### Dependence of the volume per atom of Si2GeO6 (C2) on the strain along [100] under uniaxial stress and choice of a working point

For Si2GeO6 (C2), the strain along [100] under uniaxial stress is to be found at which the volume per atom comes to 13.851 Å³ ± 0.020 Å³. Each setting is calculated with PBE in VASP. Within this protocol, a run can be made at each of -2.4, -1.2, 0, +1.2 and +2.4 %, and at no setting outside this list.

Starting at 0 %, the result is 13.654 Å³. Because stretching a crystal usually gives it more volume, a result that is too low tells us which side to search next. The protocol takes +2.4 % and obtains 13.861 Å³. This value satisfies the tolerance, so the protocol stops at this point.